This search looked for a crystal among 10 crystals that contain potassium whose formation energy was -2.674 eV/atom to within 0.100 eV/atom. Each candidate was calculated separately with r2SCAN in the unnamed code.

Earlier calculations had already given volume per atom for every candidate. These values are listed below.

| candidate | structure | volume per atom (Å³) |
|---|---|---|
| KLaTi2Se6 | P4/mmm | 25.036 |
| KBaV2O6 | Fm-3m | 11.475 |
| K4Na4ICl3O2 | Amm2 | 27.416 |
| KTaO2 | P6_3/mmc | 12.529 |
| RbKBaSr5 | Amm2 | 63.374 |
| K2TaVO6 | Fm-3m | 11.752 |
| KLiTa2O6 | R3 | 12.369 |
| K2BrClO6 | R3m | 16.640 |
| KNaInHg | P4/nmm | 30.982 |
| K3NaSe2O8 | P-3m1 | 15.777 |

In earlier results for crystals that contain potassium, a higher formation energy was mostly found where the volume per atom was larger. This trend guided the search.

The first calculation, for RbKBaSr5, gave 0.124 eV/atom. Since the last result exceeded the target, KLaTi2Se6 was tried next, as its volume per atom of 25.036 Å³ was smaller. It gave -1.433 eV/atom. The value was too high. The search moved to a smaller volume per atom with KBaV2O6 (11.475 Å³), which gave -2.661 eV/atom. This crystal was within the tolerance of the target, and the search ended after three runs.